The question here concerns La2ScAlO6 (P4/mmm): for what pressure is its lattice parameter c equal to 7.71 Å, within 0.01 Å? I address it with PBE, as implemented in VASP. Calculations are available only at the following settings: 0, 2, 4 and 8 GPa.

At 0 GPa, the starting point, the result is 7.81 Å.
The value so far is too high. Since pressure usually shortens the lattice parameters, I move to 2 GPa, which gives 7.78 Å.
On a linear estimate from the last two runs, the target lies at about 6.7 GPa. The next run was therefore at 8 GPa, which is as close as the settings allow, and it gives 7.70 Å.
This lies within the tolerance of the target, so I end the search here, after three runs.